## Shear modulus across crystals that contain antimony: search for a target value

Using UPET with PET-OMAD-S, candidates from 13 crystals that contain antimony are calculated one by one until one has a shear modulus of 11.1 GPa within 2.0 GPa. The mean nearest-neighbour distance of each candidate is known from earlier calculations, as listed below.

<table>
<tr><th>candidate</th><th>mean nearest-neighbour distance (Å)</th></tr>
<tr><td>AlIn3Sb4 (P-4m2)</td><td>2.7654</td></tr>
<tr><td>In4SbAs2P (P-42m)</td><td>2.6233</td></tr>
<tr><td>Ga3InSbAs3 (Cm)</td><td>2.4992</td></tr>
<tr><td>AlGa3Sb2N2 (Pmm2)</td><td>2.1480</td></tr>
<tr><td>Mg4AlSb (R-3m)</td><td>2.8041</td></tr>
<tr><td>GaInSb2 (Ima2)</td><td>2.6970</td></tr>
<tr><td>BiSb3Te5Se (Imm2)</td><td>3.0381</td></tr>
<tr><td>CuAu3Sn2Sb2 (P2/m)</td><td>2.7346</td></tr>
<tr><td>Na3Sb (Fm-3m)</td><td>3.2265</td></tr>
<tr><td>NaTlSb2Te4 (C2/m)</td><td>3.0922</td></tr>
<tr><td>CoSb3 (Im-3)</td><td>2.5045</td></tr>
<tr><td>Ta6SnSb (F4_132)</td><td>2.7004</td></tr>
<tr><td>InBSbP (R3m)</td><td>2.1820</td></tr>
</table>

Guiding the choice is a trend from earlier results for crystals that contain antimony: those with a larger mean nearest-neighbour distance mostly have a lower shear modulus.

A first calculation, for AlGa3Sb2N2, returns 26.2 GPa.

With the value too high, Ga3InSbAs3 is tried next for its larger mean nearest-neighbour distance of 2.4992 Å. Result: 30.1 GPa.

The result for Ga3InSbAs3 moved away from the target, against the rule of thumb, so mean nearest-neighbour distance is not all that counts. The search goes on. With the value too high, Mg4AlSb is tried next for its larger mean nearest-neighbour distance of 2.8041 Å. Result: 25.0 GPa.

Too high. Turning to a larger mean nearest-neighbour distance, the next candidate is BiSb3Te5Se (3.0381 Å), which gives 10.5 GPa.

This is the crystal that was looked for. It meets 11.1 GPa, and the search needed four runs.